Screening crystals that contain lanthanum for a specified formation energy

Among 9 crystals that contain lanthanum, one is sought whose formation energy lies within 0.10 eV/atom of -3.14 eV/atom. Each candidate is calculated in turn with r2SCAN in VASP 6.6.1. The table below lists the mean nearest-neighbour distance of each candidate, taken from earlier calculations.

| candidate | structure | mean nearest-neighbour distance (Å) |
|---|---|---|
| LaYSc2O6 | R32 | 2.1249 |
| NaLaHf2O6 | I-42m | 2.1586 |
| KNaLa2Sn4O12 | I4/mmm | 2.1791 |
| LaYCu2Sb4 | P4mm | 2.8967 |
| LaSc2TiO6 | R3 | 2.0978 |
| La4TeSO4 | Cmmm | 2.5937 |
| LiLaSb2O7 | I-4m2 | 2.0304 |
| LaY2Cd3 | P-3m1 | 3.2253 |
| La2ScInO6 | Fm-3m | 2.2024 |

The choice is guided by earlier results for crystals that contain lanthanum: in most of them, a larger mean nearest-neighbour distance is accompanied by a higher formation energy.

First to be calculated is LaYSc2O6, with -3.83 eV/atom. Too low. Moving to a larger mean nearest-neighbour distance, the search takes La2ScInO6, whose mean nearest-neighbour distance is 2.2024 Å, and obtains -3.12 eV/atom. That identifies the crystal in question, and the search stops here.